Calculations with r2SCAN in VASP were used to find, among 10 point defects in crystals that contain vanadium, one whose maximum gap near the Fermi level is 0.6 eV, within 0.1 eV. One candidate was calculated at a time. The table below gives the distance to the site's neighbours for each candidate, as obtained in earlier calculations.

\begin{tabular}{lrrr}
\hline
candidate & crystal structure & defect & mean distance to neighbours (Å) \\
\hline
VAg3O4 & C2/c & Pb-doped, cell of 32 atoms & 2.5052 \\
LiVPO5 & Pnma & Mg-doped, cell of 32 atoms & 2.0731 \\
LaVO4 & I4\_1/amd & W-doped, cell of 36 atoms & 1.7867 \\
Sr3V2O8 & R-3m & 25\% Sn & 1.9340 \\
VAg3Se3S & R3m & P-doped, cell of 32 atoms & 2.3665 \\
TaVO5 & P4/nmm & Sn-doped, cell of 28 atoms & 1.9243 \\
BiVO4 & I4\_1/amd & W-doped, cell of 36 atoms & 1.7800 \\
Mg2V2O7 & P-1 & 7.14\% As & 1.9063 \\
VMnCuO4 & Cmcm & Sn-doped, cell of 28 atoms & 1.9589 \\
LuVO4 & I4\_1/a & Sc-doped, cell of 24 atoms & 2.2627 \\
\hline
\end{tabular}

The candidates were chosen with the help of earlier results for point defects in crystals that contain vanadium, in which a larger distance to the site's neighbours mostly goes together with a smaller maximum gap near the Fermi level. The search was started with Mg-doped LiVPO5, which gave 1.3 eV. Too high a result was obtained, and the next candidate, P-doped VAg3Se3S, was picked for its larger distance to the site's neighbours of 2.3665 Å. Its result is 0.6 eV. This lies within the tolerance, and the search was stopped after two runs, with this crystal as the result.